Task: among 12 films that contain indium, find one with an ionisation energy of 5.950 eV to within 0.070 eV. Candidates are calculated one after another with AM05 in SIESTA 5.4.2. The structures used here were relaxed with PBEsol first. For a start, here is the band gap of each candidate from earlier calculations.

\begin{tabular}{lrrr}
\hline
candidate & crystal structure & film & band gap (eV) \\
\hline
InHO2(100) & Pmn2\_1 & 4.9 Å & 1.450 \\
GaIn2Sb3(11-20) & P3m1 & 9.0 Å & 0.784 \\
YInTeSe(11-20) & R3m & 8.4 Å & 0.862 \\
AlGa2In2As5(11-20) & R3m & 8.3 Å & 1.155 \\
In2AsN(11-20) & P3m1 & 7.7 Å & 0.477 \\
In3SbP2(010) & Imm2 & 19.4 Å & 0.478 \\
GaInS3(010) & Cc & 13.3 Å & 1.617 \\
GaInSbAs(11-20) & P3m1 & 8.6 Å & 1.099 \\
ScInN2(11-20) & P3m1 & 5.3 Å & 1.023 \\
InGaZnO4(11-20) & R3m & 8.3 Å & 1.516 \\
In5BiSb4(100) & Imm2 & 9.3 Å & 0.753 \\
InAgGe2O6(11-20) & R-3 & 10.4 Å & 1.266 \\
\hline
\end{tabular}

The choice is guided by earlier results for films that contain indium, where a larger band gap mostly came with a higher ionisation energy.

1. We started with GaInSbAs(11-20). Its ionisation energy comes out at 4.710 eV.
2. Too low, so we chose InGaZnO4(11-20), with a larger band gap of 1.516 eV. It gives 5.965 eV.

That matches 5.950 eV within the tolerance, so this is our crystal.